## Finding the biaxial strain in the (11-20) plane that gives InAg9Sn2 (P-6m2) the density we want

We now use UPET and PET-OMat-S to find out at what biaxial strain in the (11-20) plane the density of InAg9Sn2 (P-6m2) comes to 9.285 g/cm³, allowing a tolerance of 0.002 g/cm³. Runs are possible at -2.4, -1.2, 0, +1.2 and +2.4 %, and at no other settings in between or beyond these.

At +1.2 %, the first run comes out at 9.151 g/cm³. At the moment the value is too low. It helps to recall that stretching a crystal usually lowers its density. Following this, we choose 0 %, and the result is 9.238 g/cm³. If we draw a straight line through the last two results, it meets the target at roughly −0.6 %. We therefore run at −1.2 %, the closest available setting, and get 9.285 g/cm³. This lies within the tolerance, so the search is finished after three runs.